The strain along [001] under uniaxial stress at which HfN (rock salt) reaches a target mean nearest-neighbour distance

The question is which strain along [001] under uniaxial stress gives HfN (rock salt) a mean nearest-neighbour distance of 2.2872 Å, within 0.0030 Å. It is answered by calculations with RPBE, carried out in SIESTA. Calculations are available only at the following settings: -3, -2, -1 and 0 %.

The search begins at -2 %, which gives 2.2430 Å.

The next run uses -1 % and gives 2.2659 Å. This choice follows from the value so far being too low, since stretching a crystal usually moves its atoms apart.

A linear estimate based on the last two runs gives about -0.1 %. Taking the nearest available setting, 0 %, the result is 2.2887 Å.

That is close enough to 2.2872 Å, and no further runs are made. In total three runs were needed.